Calculations with r2SCAN, carried out in the unnamed code, are used to find the pressure that brings the volume per atom of TaN (rock salt) to 10.57 Å³, within 0.02 Å³. Calculations are available only at the following settings: -2, -1, 0, 1.8, 4.2, 9, 18, 30 and 60 GPa.

At 0 GPa, the starting point, the result is 10.62 Å³. So far the result is too high, and pressure lowers the volume per atom. The search therefore moves to 18 GPa, which gives 10.14 Å³. A straight line through the last two runs reaches the target at about 1.9 GPa. The nearest available setting is 1.8 GPa, which gives 10.56 Å³. That result meets the target of 10.57 Å³ within the tolerance, so no further runs are needed.